**Screening of crystals that contain yttrium for formation energy**

Calculations with PBE in GPAW 26.7.0, made for one candidate at a time, are used to identify which of 9 crystals that contain yttrium has a formation energy of -1.181 eV/atom, within 0.100 eV/atom. Each candidate's mean nearest-neighbour distance, from earlier calculations, appears in the table below.

| candidate | mean nearest-neighbour distance (Å) |
|---|---|
| LuY (CsCl type) | 3.4348 |
| NaYS2 (R-3m) | 2.7965 |
| Cs2LaYZn2Te6 (C2/m) | 2.9727 |
| Y2Se2S (P-6m2) | 2.7712 |
| Ba2YTaO6 (Fm-3m) | 2.2363 |
| Y4SbAsS3 (P-6m2) | 2.7887 |
| YTaO4 (C2/c) | 1.9766 |
| YAlN2 (P3m1) | 2.0136 |
| Y2C (R-3m) | 2.4760 |

Previous results show a trend within crystals that contain yttrium: a larger mean nearest-neighbour distance mostly goes with a higher formation energy. The search uses this to choose.

1. First in line is YTaO4. Its calculated formation energy is -3.250 eV/atom.
2. This is too low, so a crystal with a larger mean nearest-neighbour distance comes next: NaYS2, whose mean nearest-neighbour distance is 2.7965 Å. It gives -1.890 eV/atom.
3. The value is below the target. Moving to a larger mean nearest-neighbour distance, the search turns to Cs2LaYZn2Te6 (2.9727 Å), which gives -1.141 eV/atom.

That crystal meets the target of -1.181 eV/atom, and the search stops here.